This entry looks for the biaxial strain in the (0001) plane at which CsHgAs3O6 (R3) has a band gap of 1.80 eV, within 0.01 eV. The runs use r2SCAN in VASP. Runs are available only at -1, 0, +1 and +2 %.

Starting at 0 % gives a value of 1.90 eV. Too high. A single run cannot show the direction, so -1 % is tried next. It gives 1.99 eV. By a straight line through the last two results, the target lies at about +1.1 %. +1 % is the nearest setting that can be used. It gives 1.80 eV. This is within the tolerance of the target. The search ends.